Among 10 crystals of four elements, we look for one with a bulk modulus of 80 GPa, to within 3 GPa. Candidates are calculated one after another with PET-MAD-S 1.6 in UPET 0.3.1. Earlier calculations give the mean nearest-neighbour distance for each candidate, as listed below.

```
candidate     structure  mean nearest-neighbour distance (Å)
Mg3Hg3Te4Se2       P3m1                               2.7325
AlGa3InAs5         Imm2                               2.4801
Ga4Sb2AsP          P3m1                               2.4905
Y3Ag3Si2Pb          P-6                               2.8251
CsRbPdCl6         F-43m                               2.6151
CsRbSCl6         P4/nmm                               2.5979
RbKSr2Cl6          Cmmm                               2.9593
LaCuNCl             R3m                               2.0362
ZrHf3Si4C8           Cm                               1.9567
Ga5InAs2N4         P3m1                               2.0461
```

The choice is guided by earlier results for crystals of four elements: in these, a larger mean nearest-neighbour distance mostly comes with a lower bulk modulus.

Mg3Hg3Te4Se2 is calculated first and gives 41 GPa.

Too low, so a smaller mean nearest-neighbour distance is chosen: Ga4Sb2AsP, at 2.4905 Å. Result: 58 GPa.

The last result is too low, so the next candidate has a smaller mean nearest-neighbour distance: Ga5InAs2N4, with 2.0461 Å. It gives 80 GPa.

This crystal meets the target 80 GPa within the tolerance, so it is the one sought. The search ends after three runs.